We seek the biaxial strain in the (001) plane at which ZnAl (Cm) has an in-plane stress of −0.37 GPa. A deviation of 0.03 GPa is accepted. The in-plane stress is calculated with MACE-MPA-0, using MACE 0.3.16. Only the settings -1, -0.5, +0.5 and +1 % can be computed. Values between them are not available.

The search starts at +1 %, which gives 0.27 GPa.
The current value is too high. We recall that more stretching needs more tensile stress. This points to +0.5 % as the next setting, and the calculation gives 0.11 GPa.
A straight line through the two latest results suggests about −1.00 %. Since −1 % is the nearest setting, we run there. It gives −0.39 GPa.
The result is close enough to −0.37 GPa. The search is complete after three runs.